Runs with MEAM in LAMMPS 22 Jul 2025 are used to find the biaxial strain in the (001) plane that brings the volume per atom of MnFe2Ni3 (P2/m) to 11.83 Å³, within 0.02 Å³. The choice is limited to 0, +1, +2 and +3 %, since runs are possible only there.

The first result, at 0 %, is 11.57 Å³.

So far the result is too low, and stretching a crystal usually gives it more volume. The search therefore continues with +1 %, giving 11.70 Å³.

A straight line through the last two runs reaches the target at about +2.0 %. The nearest available setting, +2 %, gives 11.84 Å³.

The result is within the tolerance, and no further run is needed.